This memo tracks a search: for AlSb (wurtzite), what biaxial strain in the (0001) plane brings the minimum direct gap to 0.942 eV within 0.020 eV? Each run uses AM05 in Elk. The crystal structures had been relaxed beforehand with LDA. Keep in mind that the calculations can only be done at 0, +0.75, +1.5 and +2.25 %.

Our first run is at 0 %. It comes out at 1.043 eV. Run one was already at the end of the range, and the value was too high. That leaves one direction to go, so the next run used +1.5 %. Result: 0.826 eV. A straight line through the last two runs reaches the target at about +0.70 %. The nearest available setting is +0.75 %, which gives 0.936 eV. That is inside the tolerance, so the search stops here after three runs.